## Finding the pressure that gives Al2O3 (R-3c) the wanted lattice parameter c

Calculations with VASP 6.6.1 at the PBEsol level are employed to determine the pressure at which the lattice parameter c of Al2O3 (R-3c) equals 12.98 Å within 0.01 Å. Calculations are available only at 0, 2, 4 and 8 GPa, so the answer has to be drawn from these settings.

At 0 GPa, the initial calculation yields 13.01 Å. The result so far was too high, and since pressure usually shortens the lattice parameters, the next run used 2 GPa, which gave 12.98 Å. This lies within the tolerance, and the search ended there.